Using PBE as run in the unnamed code, calculations are performed for KLaSn2O6 (P4/mmm) at several values of the pressure until its mean nearest-neighbour distance lies within 0.002 Å of 2.209 Å. Runs can be carried out only at 0, 2.5, 5, 7.5 and 10 GPa, so the answer has to be found among these settings.

As a starting point, a run at 10 GPa yields 2.164 Å.

So far the value is too low. Since pressure usually brings the atoms closer together, the next setting should lie on the side that corrects this, and 5 GPa was chosen. It gave 2.185 Å.

The last two runs define a straight line that crosses the target at about -0.7 GPa. Of the available settings, 0 GPa is closest, and it yields 2.209 Å.

With this result the target of 2.209 Å is met within the tolerance, and the search ends.

The following table gathers the runs described above and gives them in the order in which they were done.

```
pressure (GPa)  mean nearest-neighbour distance (Å)
10                                            2.164
5                                             2.185
0                                             2.209
```